We look for the strain along [010] under uniaxial stress that brings the volume per atom of SiGe (Ama2) to 22.26 Å³, within 0.02 Å³, calculating each setting with PBE in SIESTA. We can only run the calculations at -2, -1, 0, +1 and +2 %.

We start at 0 % and get 22.47 Å³. The current value is too high. From physics, stretching a crystal usually gives it more volume. That points us to −1 %, and the run gives 22.36 Å³. Following a straight line through the two latest results, the target should lie near −1.9 %. The run at −2 %, the nearest setting, gives 22.26 Å³. That result is close enough to the target of 22.26 Å³, and we stop after three runs.